Searching among crystals that contain iodine for a target Debye temperature

Here the question was which of 10 crystals that contain iodine reaches a Debye temperature of 211 K, to within 3 K. The candidates were done one after another with PET-MAD-S 1.6 in UPET.

The mean atomic mass of every candidate was known beforehand. Here it is:

<table>
<tr><th>candidate</th><th>structure</th><th>mean atomic mass (u)</th></tr>
<tr><td>Cs2AgBiI5Br</td><td>I4mm</td><td>129.7</td></tr>
<tr><td>RbBaI3</td><td>Pnma</td><td>120.7</td></tr>
<tr><td>RbPbI3</td><td>Cmcm</td><td>134.7</td></tr>
<tr><td>RbSr2AsI2</td><td>P-6m2</td><td>98.2</td></tr>
<tr><td>Ba2HI2F</td><td>P2_1/m</td><td>91.4</td></tr>
<tr><td>CsCdIF2</td><td>Pmmm</td><td>82.0</td></tr>
<tr><td>Cs2Rb2PI</td><td>R-3m</td><td>99.1</td></tr>
<tr><td>LiI</td><td>rock salt</td><td>66.9</td></tr>
<tr><td>CsI</td><td>CsCl type</td><td>129.9</td></tr>
<tr><td>K2MgI4</td><td>I4/mmm</td><td>87.2</td></tr>
</table>

The choice is guided by earlier results for crystals that contain iodine: in those, a higher mean atomic mass mostly came with a lower Debye temperature.

The search begins with RbBaI3. Its Debye temperature is 110 K. The value is too low. Going to a lower mean atomic mass leads to LiI at 66.9 u, which gives 210 K. That is close enough to 211 K, so the search stops with this crystal.